## Tuning the entropy at 298 K of AuSn (NiAs type) by pressure

This search finds the pressure that brings the entropy at 298 K of AuSn (NiAs type) to 47.34 J/(K·mol of atoms), with a tolerance of 0.06 J/(K·mol of atoms). All runs were done with PET-OMAD-S in UPET. For this question, the choice is limited to 0, 0.5, 1, 1.5 and 2 GPa, since those are the only settings at which runs are possible.

A first calculation at 0 GPa returns 47.91 J/(K·mol of atoms).

Starting from an extreme setting, the first result was too high. Settings on that side are exhausted by definition, so we move inward to 0.5 GPa. The result there is 47.60 J/(K·mol of atoms).

Fitting a straight line to the last two runs gives about 0.92 GPa. The nearest available setting, 1 GPa, yields 47.30 J/(K·mol of atoms).

This is acceptably close to the target of 47.34 J/(K·mol of atoms), so the search is complete.

The table below lists all runs described above, in the order in which they were made.

| pressure (GPa) | entropy at 298 K (J/(K·mol of atoms)) |
|---|---|
| 0 | 47.91 |
| 0.5 | 47.60 |
| 1 | 47.30 |